We looked for a crystal among 13 crystals that contain cobalt whose density is 10.96 g/cm³, with a tolerance of 0.30 g/cm³. Each candidate was calculated in turn with SevenNet-l3i5 in SevenNet 0.13.0.

The known mean atomic mass values of the candidates are these:

<table>
<tr><th>candidate</th><th>structure</th><th>mean atomic mass (u)</th></tr>
<tr><td>FeCo3Si4</td><td>R3</td><td>43.1</td></tr>
<tr><td>Al5Co2Cu3</td><td>P4/mmm</td><td>44.3</td></tr>
<tr><td>Co3Ni2Si10</td><td>Immm</td><td>38.3</td></tr>
<tr><td>FeCoNi</td><td>Pmm2</td><td>57.8</td></tr>
<tr><td>TaCo2Rh</td><td>P4/mmm</td><td>100.4</td></tr>
<tr><td>Lu2TiCoO6</td><td>Fm-3m</td><td>55.3</td></tr>
<tr><td>Mn5CoPt2</td><td>I4/mmm</td><td>90.5</td></tr>
<tr><td>Ta2Al3Co</td><td>R-3m</td><td>83.6</td></tr>
<tr><td>In2CoNi</td><td>P4/mmm</td><td>86.8</td></tr>
<tr><td>CoPtSeO</td><td>R3m</td><td>87.2</td></tr>
<tr><td>AlCo2</td><td>P-3m1</td><td>48.3</td></tr>
<tr><td>HfCo4Mo</td><td>F-43m</td><td>85.0</td></tr>
<tr><td>CoPt2W2Si4</td><td>P3m1</td><td>103.2</td></tr>
</table>

Earlier results for crystals that contain cobalt show that those with a higher mean atomic mass mostly have a higher density. We used this to guide which candidate to try.

For FeCoNi, our first candidate, we get a density of 8.69 g/cm³. The result is too low. HfCo4Mo, with a mean atomic mass of 85.0 u, is a candidate with a higher mean atomic mass, and it gives 11.03 g/cm³. That is close enough, so this is the one.